Finding the right substitution energy among bismuth-doped crystals

This search goes through 10 bismuth-doped crystals looking for a substitution energy of 3.9 eV (tolerance 0.1 eV). Each candidate is calculated on its own, using PBEsol in the unnamed plane-wave code.

Below is the change in volume per atom per candidate, as found in earlier calculations.

| candidate | crystal structure | defect | change in volume (%) |
|---|---|---|---|
| ZnGa2O4 | spinel | Bi-doped, cell of 28 atoms | 6.69 |
| Th2SbN2 | I4/mmm | Bi-doped, −2% biaxial strain in the (001) plane, cell of 25 atoms | 0.46 |
| SiSn | R3m | Bi-doped, cell of 32 atoms | 0.73 |
| AlGa5As3P3 | Pm | Bi-doped, cell of 24 atoms | 2.94 |
| Si2Ge3Sn | P3m1 | Bi-doped, cell of 24 atoms | 1.29 |
| ZrHfTi2S8 | Pm | Bi-doped, cell of 24 atoms | 4.69 |
| Zn4Hg2Te3Se3 | P3m1 | Bi-doped, cell of 36 atoms | 0.00 |
| CuAgHgSiSe4 | I-4 | Bi-doped, cell of 32 atoms | 1.66 |
| AlGa2As3 | Imm2 | Bi-doped, +0.75% biaxial strain in the (001) plane, cell of 30 atoms | 1.44 |
| BaZnPdSb2 | P4/nmm | Bi-doped, cell of 30 atoms | 0.66 |

Earlier results for bismuth-doped crystals show that those with a larger change in volume per atom mostly have a higher substitution energy, which helps pick the next candidate. We started with Bi-doped Zn4Hg2Te3Se3. Its substitution energy comes out at 1.4 eV. That falls short. Trying a larger change in volume per atom with Bi-doped ZrHfTi2S8 (4.69 %) gives 3.9 eV. This is the crystal we were looking for, found after two runs.